## A target maximum atomic spin moment among films with (110) faces that contain platinum

Among 10 films with (110) faces that contain platinum, I looked for one with a maximum atomic spin moment of 3.0 μB, within 0.1 μB. I calculated the maximum atomic spin moment with PBE in VASP, one candidate at a time. The geometries were relaxed with PBEsol in a separate step before I ran these calculations.

From earlier calculations I already have the density of states near the Fermi level of every candidate. They are listed here:

```
candidate          crystal structure                     film  DOS within 0.2 eV of the Fermi level (states/eV per atom)
MnPtAs(110)             half-Heusler                    8.4 Å                                                        0.4
MnCo2Ni2Pt2W(110)                  –    8 Å, W at the surface                                                        1.1
Ti3Au2Pt(110)                      –   7 Å, Pt at the surface                                                        1.1
AlCoPtIr(110)                      –   8 Å, Pt at the surface                                                        1.2
Fe2PdPt(110)                    Pmmm                    4.3 Å                                                        0.9
MnCoNiPt(110)                      –   8 Å, Mn at the surface                                                        1.1
CoPt(110)                     P4/mmm                    9.4 Å                                                        1.4
CoNiPt2(110)                    Pmmm                    4.3 Å                                                        1.5
Fe3Co5Pt2(110)                     –  10 Å, Pt at the surface                                                        0.9
FePt(110)                     P4/mmm                    7.6 Å                                                        1.1
```

For films with (110) faces that contain platinum, the earlier data suggest a pattern: the density of states near the Fermi level and the maximum atomic spin moment mostly move in opposite directions. So when I needed a smaller maximum atomic spin moment, I looked at candidates with a higher density of states near the Fermi level.

First I calculated CoPt(110) and got 2.0 μB. The result was below the target, so the next run was MnCo2Ni2Pt2W(110), with its lower density of states near the Fermi level of 1.1 states/eV per atom. It gave 2.8 μB. The value lies below the target, so I went on to Fe2PdPt(110), whose density of states near the Fermi level is lower (0.9 states/eV per atom). It gave 3.0 μB. Since this result is within the tolerance, I stopped here. This is the crystal the search was for.